We search 9 crystals of space group Cmcm that contain cadmium for a volume per atom of 23.79 Å³, within 0.40 Å³, calculating one candidate after another with PBE+U in VASP.

Listed below is the known mean atomic mass for each of the candidates.

| candidate | mean atomic mass (u) |
|---|---|
| Cd2FeRuO6 | 47.77 |
| EuCd3Co2 | 101.18 |
| VMnCd2O6 | 42.67 |
| Cr2CdO5 | 37.05 |
| CsGdCdTe3 | 130.89 |
| Mn2CdO5 | 37.79 |
| GdAl8Cd2Ir2 | 75.57 |
| VCdNiO4 | 40.86 |
| VCdCuO4 | 41.56 |

We can use what is known for crystals of space group Cmcm that contain cadmium. In earlier results, those with a higher mean atomic mass mostly had a larger volume per atom, so that is how we pick. First up is Mn2CdO5, which gives 12.40 Å³. Too low. We move to a higher mean atomic mass and take GdAl8Cd2Ir2, with 75.57 u, which gives 17.21 Å³. Drawing a line through the last two points, the target sits near a mean atomic mass of 127.25 u. CsGdCdTe3 comes closest with 130.89 u and gives 39.73 Å³. Fit a straight line to the last two results and the target falls at a mean atomic mass of roughly 91.73 u. We take EuCd3Co2, with 101.18 u, and get 21.07 Å³. So here is where the search ends. Going by the results so far and the rule we searched with, the crystal we want should have a mean atomic mass between 101.18 u and 130.89 u. None of the untried candidates falls in that window. The closest we got was EuCd3Co2, at 21.07 Å³.